To find the biaxial strain in the (0001) plane that brings the mean nearest-neighbour distance of La2VMoN4 (P-6m2) to 2.2205 Å (tolerance 0.0010 Å), we ran a series of PBEsol calculations in VASP 6.6.1. Only the settings 0, +1, +2 and +3 % are accessible in the present set of runs.

At +2 %, the initial calculation yields 2.2285 Å.

At this stage the result was too high. It is known that stretching a crystal usually moves its atoms apart, so +1 % was chosen next, giving 2.2200 Å. Since this result is within the tolerance, no further runs were needed. In total, the search took two runs.